The question is at which biaxial strain in the (001) plane the density of Zr2InCoNi (Cmmm) reaches 8.363 g/cm³, within 0.010 g/cm³. I answered it with PBEsol calculations in VASP 6.6.1. Runs are possible only at -1.5, -0.75, 0, +0.75 and +1.5 %.

Starting at 0 % gives 8.315 g/cm³. The value so far is too low. Since stretching a crystal usually lowers its density, the next run was -0.75 %, which gave 8.370 g/cm³. This lies within the tolerance of the target, which ends the search. Exactly 8.363 g/cm³ would correspond to about -0.655 %, by interpolation between the runs.